This entry searches 13 crystals that contain nickel for one with a density of 6.674 g/cm³, within 0.300 g/cm³. Each candidate is calculated in turn with PBEsol in Quantum ESPRESSO. The table below gives the known mean atomic mass for each candidate.

| candidate | mean atomic mass (u) |
|---|---|
| NiAuPdGe (P3m1) | 109 |
| CoNiSi4 (Pmmn) | 38 |
| Ni3Pd (R-3m) | 71 |
| Hf2Ni (I4/mcm) | 139 |
| NiPdSi2 (P4mm) | 55 |
| MnGaNi2 (Heusler) | 61 |
| MnAl3Ni4 (Im-3m) | 46 |
| Co3Ni3Sb2 (P4mm) | 75 |
| Y4Mg2Ni2CuAg (Amm2) | 69 |
| CoNi2Cu3 (Cm) | 61 |
| BaSrNiAsO6 (F-43m) | 45 |
| Al2CoNi (R3m) | 43 |
| Co3Ni2Si10 (Immm) | 38 |

The choice here is guided by earlier results for crystals that contain nickel, where a higher mean atomic mass has mostly come with a higher density. Starting with MnGaNi2, the calculation gives 8.627 g/cm³. Since the result is above the target, a crystal with a lower mean atomic mass comes next. CoNiSi4, at 38 u, gives 5.038 g/cm³. The last two results, joined by a straight line, suggest a mean atomic mass of about 48 u. Next is therefore MnAl3Ni4, at 46 u, the nearest remaining candidate, giving 6.585 g/cm³. This is the crystal that was being looked for, so the search ends here.